## Tuning the lattice parameter a of BaF2 (fluorite) by share of F replaced by Cl

We searched for the share of F replaced by Cl that brought the lattice parameter a of BaF2 (fluorite) to 6.9130 Å, to within 0.0500 Å, using PBEsol calculations in Quantum ESPRESSO. Only a fixed set of settings was available for the simulations: 0, 25, 62.5, 75 and 100 %.

The first run, at 25 %, gave 6.5405 Å. The value was below the target, but one run gave no direction, so the next was made at 75 %, giving 7.0583 Å.

According to a linear estimate from the last two points, the target lay at about 61 %. The run at 62.5 %, the nearest setting, gave 6.9331 Å. This result fell within the tolerance, so no further runs were needed. In all, the search took three runs.

For reference, the runs appear below in the sequence in which they were performed.

```
share replaced (%)   a (Å)
25                  6.5405
75                  7.0583
62.5                6.9331
```